The question is which of 10 films with (11-20) faces has a surface energy of 2.54 J/m², within 0.09 J/m². The surface energy was calculated for one candidate at a time, with PET-MAD-S 1.6 in UPET.

Listed here is the mean nearest-neighbour distance of each candidate, as obtained in earlier calculations.

```json
[
  {"candidate": "WMoB4(11-20)", "crystal structure": "R3m", "film": "9.0 Å", "mean nearest-neighbour distance (Å)": 1.900},
  {"candidate": "Ca2N(11-20)", "crystal structure": "R-3m", "film": "3.6 Å", "mean nearest-neighbour distance (Å)": 2.188},
  {"candidate": "NaLiAl2S4(11-20)", "crystal structure": "P3m1", "film": "9.6 Å", "mean nearest-neighbour distance (Å)": 2.281},
  {"candidate": "Ga2SbAs(11-20)", "crystal structure": "R3m", "film": "8.3 Å", "mean nearest-neighbour distance (Å)": 2.493},
  {"candidate": "ZnCdTe2(11-20)", "crystal structure": "P3m1", "film": "6.6 Å", "mean nearest-neighbour distance (Å)": 2.650},
  {"candidate": "V2SiS2N2(11-20)", "crystal structure": "P-6m2", "film": "4.5 Å", "mean nearest-neighbour distance (Å)": 1.960},
  {"candidate": "NbAlMo(11-20)", "crystal structure": "P3m1", "film": "9.0 Å", "mean nearest-neighbour distance (Å)": 2.622},
  {"candidate": "In3Sb2P(11-20)", "crystal structure": "P3m1", "film": "4.5 Å", "mean nearest-neighbour distance (Å)": 2.647},
  {"candidate": "In3As2P(11-20)", "crystal structure": "P3m1", "film": "6.5 Å", "mean nearest-neighbour distance (Å)": 2.583},
  {"candidate": "In5Sb2As2P(11-20)", "crystal structure": "R3m", "film": "6.7 Å", "mean nearest-neighbour distance (Å)": 2.659}
]
```

The choice of the next candidate is guided by earlier results for films with (11-20) faces, in which a larger mean nearest-neighbour distance mostly coincided with a lower surface energy.

1. The first candidate is NaLiAl2S4(11-20), with a calculated surface energy of 0.11 J/m².
2. The value is too low. Moving to a smaller mean nearest-neighbour distance, the next candidate was WMoB4(11-20), with 1.900 Å, and it gave 2.97 J/m².
3. A linear estimate from the last two results points to a mean nearest-neighbour distance near 1.957 Å. The closest remaining candidate is V2SiS2N2(11-20), at 1.960 Å, which gives 1.70 J/m².

I have to report that the search did not turn up the crystal. From the data collected so far, and following the selection rule, its mean nearest-neighbour distance ought to lie between 1.900 Å and 1.960 Å. No candidate that has not yet been tried sits in that window. For reference, the closest result was 2.97 J/m² for WMoB4(11-20).